Searching crystals that contain silicon for a given minimum direct gap

The task in this entry is to find, among 12 crystals that contain silicon, one whose minimum direct gap is 2.234 eV within 0.070 eV. Each candidate is calculated separately with LDA in CP2K. Each candidate's mean atomic mass is given below. These values are known before the search starts.

```
candidate        mean atomic mass (u)
Si5GeC6 (P31m)                   23.8
ZnSiAs2 (I-42d)                  60.8
SiGeO4 (F-43m)                   27.5
Si13C (R3)                       26.9
Si7Ge (Pmm2)                     33.7
Si3Ge (Pm)                       39.2
Si4PbC5 (I-4)                    38.0
SiSn (Cc)                        73.4
Si7Ge (R3m)                      33.7
Si11Ge (Cm)                      31.8
Si7Ge (Amm2)                     33.7
SiGe (wurtzite)                  50.4
```

Earlier results for crystals that contain silicon show that those with a higher mean atomic mass mostly have a smaller minimum direct gap, and I use this to guide the choice.

1. For Si7Ge (Pmm2), the first candidate, the result is 0.617 eV.
2. The result stays under the target, so the next candidate should have a lower mean atomic mass. For Si5GeC6, with 23.8 u, I get 2.276 eV.

This crystal fits 2.234 eV, and it ends the search after two runs.